This search looks for a minimum direct gap of 6.346 eV, within 0.200 eV, among 12 crystals that contain germanium. Each candidate is calculated in turn, using PBEsol in Quantum ESPRESSO 7.5.

Earlier calculations provide the formation energy for all candidates, as listed here.

\begin{tabular}{lr}
\hline
candidate & formation energy (eV/atom) \\
\hline
Zr2SiGeO8 (P3m1) & -2.5923 \\
Ge3P2N2 (P2\_1/m) & 0.1473 \\
ZrSi2GeO8 (Imm2) & -2.5549 \\
Si7GeC8 (R3m) & -0.1921 \\
Si3Ge5SnPb (P1) & 0.0983 \\
Li4GeO4 (Cmcm) & -2.0501 \\
SrGeF6 (Fm-3m) & -3.0858 \\
Zr2HfGeO8 (P-4m2) & -2.9592 \\
Si3Ge2Sn (Imm2) & 0.0858 \\
MgGeO3 (R32) & -2.1628 \\
MgGeN2 (R-3m) & -0.5075 \\
MgGeN2 (Pna2\_1) & -0.7052 \\
\hline
\end{tabular}

Among crystals that contain germanium, a higher formation energy mostly goes with a smaller minimum direct gap. Earlier results show this, and the search uses it.

We start with Si3Ge5SnPb. It gives 0.210 eV. This falls short. The next candidate, Zr2HfGeO8, has a lower formation energy of -2.9592 eV/atom. Its result is 1.119 eV. The result is below the target. Next is SrGeF6, whose formation energy is lower, at -3.0858 eV/atom. It gives 6.253 eV. This crystal meets the target of 6.346 eV. The search ends here.